The search is for one of 14 crystals of space group P3m1 that contain arsenic with a minimum direct gap of 1.04 eV, give or take 0.08 eV. Each candidate is calculated in turn with LAK in VASP. Before these calculations, the structures had been relaxed with PBEsol. What we already know is the mean atomic mass of each crystal:

```json
[
  {"candidate": "Al2In2AsP3", "mean atomic mass (u)": 56},
  {"candidate": "Ga3SbAs2", "mean atomic mass (u)": 80},
  {"candidate": "GaIn2As3", "mean atomic mass (u)": 87},
  {"candidate": "GaAlAs2", "mean atomic mass (u)": 62},
  {"candidate": "AlIn2SbAs2", "mean atomic mass (u)": 88},
  {"candidate": "AlGa2As3", "mean atomic mass (u)": 65},
  {"candidate": "AlGa2AsP2", "mean atomic mass (u)": 51},
  {"candidate": "B3BiSbAs", "mean atomic mass (u)": 73},
  {"candidate": "AlGaInAs3", "mean atomic mass (u)": 73},
  {"candidate": "GaInAs2", "mean atomic mass (u)": 84},
  {"candidate": "Al2In4Sb3As3", "mean atomic mass (u)": 92},
  {"candidate": "Al2Ga2AsP3", "mean atomic mass (u)": 45},
  {"candidate": "Al3Sb2As", "mean atomic mass (u)": 67},
  {"candidate": "AlIn2AsP2", "mean atomic mass (u)": 66}
]
```

Previous results give us a rule of thumb for crystals of space group P3m1 that contain arsenic. When their mean atomic mass is higher, their minimum direct gap is mostly smaller, and this guides the choice. GaInAs2 goes first, and its minimum direct gap comes out at 0.46 eV. Since the value falls short, we look for a lower mean atomic mass and choose B3BiSbAs, with 73 u. Its result is 0.94 eV. The result is below the target, so we turn to a crystal with a lower mean atomic mass, namely Al3Sb2As (67 u), which gives 1.08 eV. With this result, the search is over: this is the crystal we wanted, found after three runs.